Among 13 crystals of three elements, the one with an effective electron mass of 0.231 mₑ, within 0.020 mₑ, is sought. The effective electron mass is calculated with PBE in GPAW 26.7.0 for one candidate at a time. The geometries are those obtained from an earlier relaxation with PBEsol.

The minimum direct gap of each candidate, known from earlier calculations, is listed below.

```
candidate           minimum direct gap (eV)
ZnGeN2 (R-3m)                         1.107
Zn4Te3Se (P-43m)                      1.135
Si3CO8 (C2)                           5.965
Sn3CO8 (C2)                           1.668
CaPbS2 (R-3m)                         1.734
Mg3ZnSe4 (P3m1)                       1.993
Au4AsF (P-43m)                        0.295
MgAs2O6 (P4_2/mnm)                    0.738
NaLuC4 (Cm)                           2.956
Ga5As2P3 (Imm2)                       1.267
SiSnS4 (I-4)                          2.270
Y2GaN3 (P3m1)                         1.049
InHO2 (Pmn2_1)                        2.141
```

The choice of candidates is guided by earlier results for crystals of three elements, in which a larger minimum direct gap mostly goes with a larger effective electron mass. A first calculation is made for Mg3ZnSe4, yielding 0.169 mₑ. The last result falls short of the target. A candidate with a larger minimum direct gap is therefore calculated: SiSnS4 (2.270 eV), which yields 0.439 mₑ. The last result exceeds the target. A candidate with a smaller minimum direct gap is therefore calculated: InHO2 (2.141 eV), which yields 0.244 mₑ. The search ends here, since this crystal reaches the target of 0.231 mₑ within the tolerance after three runs.